Calculations with PBEsol, performed in VASP, are used to determine the biaxial strain in the (010) plane at which CdHgTeSe (Pmm2) attains a density of 6.64 g/cm³, to within 0.01 g/cm³. The set of settings at which calculations were possible is limited to 0, +1, +2 and +3 %.

Calculated at 0 %, the value is 6.86 g/cm³.

Given that the present result is too high, and given that stretching a crystal usually lowers its density, the appropriate next setting is +1 %. It gives 6.78 g/cm³.

A linear estimate from the last two runs places the target near +2.8 %. The closest setting that can be used is +3 %, and there the value is 6.64 g/cm³.

The result is therefore within the tolerance, and the search concludes.